Search over share of S replaced by Se for AgCSN (Pnnm), target lattice parameter a 7.015 Å within 0.002 Å, using MACE-MPA-0 in MACE. Choice of setting is restricted to 0, 6.25, 12.5 and 25 %.

First run at 25 %: 7.061 Å.

Value too high at the extreme setting of the first run. That leaves settings on one side only. Next: 12.5 %, giving 7.034 Å.

By a linear estimate the target lies at about 3.7 %. Next run at 6.25 %, the nearest setting: 7.020 Å.

Still short of the target. Continuing to 0 % gives 7.008 Å.

No match. The target of 7.015 Å sits between the results for the adjacent settings 0 % and 6.25 %, both outside tolerance. 6.25 % is closest with 7.020 Å. A straight line between the two results meets the target at roughly 3.6 %.